Among 14 crystals that contain tungsten, we want one with a formation energy of -1.3124 eV/atom, give or take 0.0600 eV/atom. The calculations use PBE in CP2K and treat one candidate per run.

Earlier calculations have already provided the mean nearest-neighbour distance of these candidates. They are listed here.

| candidate | mean nearest-neighbour distance (Å) |
|---|---|
| PdW (P4/mmm) | 2.73 |
| Ga3W (I4/mmm) | 2.72 |
| Ta3WC4 (C2/c) | 2.20 |
| CoWP (Pnma) | 2.25 |
| WMo3N4 (P-6m2) | 2.16 |
| NiPtW (Imm2) | 2.65 |
| TaWGe4 (P4/mmm) | 2.74 |
| W2TeS6O3 (Cmmm) | 2.14 |
| WTeO6 (R-3) | 1.92 |
| VW3CN3 (Cm) | 1.98 |
| RuWN2 (P3m1) | 2.03 |
| CdW6PbSe6 (P-6) | 2.77 |
| NbW3 (R-3m) | 2.78 |
| AlCuW2O8 (P2) | 1.88 |

Earlier results for crystals that contain tungsten show that those with a larger mean nearest-neighbour distance mostly have a higher formation energy. This guides which candidate to try next. First up is CoWP, with a result of -0.4086 eV/atom. The target lies below this result, so the search continues with AlCuW2O8, which has a smaller mean nearest-neighbour distance of 1.88 Å. It yields -2.1051 eV/atom. A straight line through the last two results puts the target at a mean nearest-neighbour distance of about 2.05 Å. Of the candidates left, RuWN2 comes nearest (2.03 Å), and it gives 0.1107 eV/atom. From a straight line through the last two points, the target should lie near a mean nearest-neighbour distance of 1.93 Å. Among the remaining candidates, WTeO6 (1.92 Å) is closest, and it yields -1.2761 eV/atom. This crystal therefore meets the target of -1.3124 eV/atom, and the search is complete after four runs.